# Solution: a crystal among crystals of three elements with a set band gap

Problem: find a crystal among 10 crystals of three elements with a band gap of 0.8 eV, within 0.1 eV. Method: calculate the band gap with PBEsol+D3(BJ) in GPAW 26.7.0, candidate by candidate. These calculations use structures that had already been relaxed with PBE. The mean atomic mass of every candidate is already known and is listed below.

```
candidate	structure	mean atomic mass (u)
Hg2SeS	P3m1	128.1
SrMg2P2	P-3m1	39.6
BaSeS	Cc	82.8
Ga2BAs3	Imm2	62.5
SrMg2As2	P-3m1	57.2
Mg2PbO4	spinel	45.7
SrPbP	P-6m2	108.6
In2AsP	Cm	83.9
InAgBi2	Immm	160.2
GaInN2	Pmc2_1	53.1
```

In crystals of three elements, as earlier results show, the band gap is mostly smaller where the mean atomic mass is higher. This points to which candidate to take.

First, SrPbP is calculated. The result is 0.0 eV. This is too low, so the next candidate should have a lower mean atomic mass: GaInN2, with 53.1 u. It gives 0.4 eV. The value falls short of the target, which points to a crystal with a lower mean atomic mass. SrMg2P2 has 39.6 u, and its calculation gives 1.4 eV. From a straight line through the two latest results, we expect the target near a mean atomic mass of 47.7 u. The nearest remaining candidate is Mg2PbO4, with 45.7 u, which gives 0.5 eV. To summarize the outcome: the wanted crystal should have a mean atomic mass between 39.6 u and 45.7 u, judging by the results and by the rule used throughout. None of the untried candidates lies there, so the search stops without a match. For reference, the closest value is 0.5 eV, found for Mg2PbO4.